At what shear strain between [1-100] and [11-20] does the band gap of ScAlGaN3 (P3m1) reach 1.204 eV, within 0.010 eV? Calculations with PBEsol in PySCF answer this. Before these calculations, each structure had been relaxed with PBE. No setting other than 0, +1.8, +3.6 and +5.4 % is open for a run.

The first calculation is done at 0 %. It gives 1.272 eV.

The first run sat at the edge of the available settings. It came out too high. Settings on only one side are left to try. The run with +1.8 % gives 1.208 eV.

That meets the target. The answer is +1.8 %, with 1.208 eV.